**Looking through crystals of space group F-43m that contain oxygen for a given band gap**

Among 14 crystals of space group F-43m that contain oxygen, I searched for one with a band gap of 5.13 eV, within 0.20 eV. The calculations used PW91 in SIESTA, one candidate per run. Before these calculations, the structures were relaxed with PBE. This table lists the known mean atomic mass of every candidate.

| candidate | mean atomic mass (u) |
|---|---|
| BaCaLaAsO6 | 49 |
| HfSiO4 | 45 |
| BaSrHfNbO6 | 59 |
| BaCaLuAsO6 | 52 |
| TiSiO4 | 23 |
| BaSrHfTiO6 | 55 |
| SiGeO4 | 27 |
| BaCaYAsO6 | 44 |
| BaSrMgReO6 | 53 |
| BaSrHfPbO6 | 71 |
| SnSiO4 | 35 |
| BaSrZrHfO6 | 59 |
| ZrSiO4 | 31 |
| BaSrHfSnO6 | 62 |

I went by a trend seen in earlier results for crystals of space group F-43m that contain oxygen. Those with a higher mean atomic mass mostly have a smaller band gap.

The first candidate is BaSrHfTiO6. Its band gap comes out as 2.41 eV.

That is too low. So the next candidate has a lower mean atomic mass: ZrSiO4, at 31 u. It gives 5.17 eV.

That settles it, after two runs in total.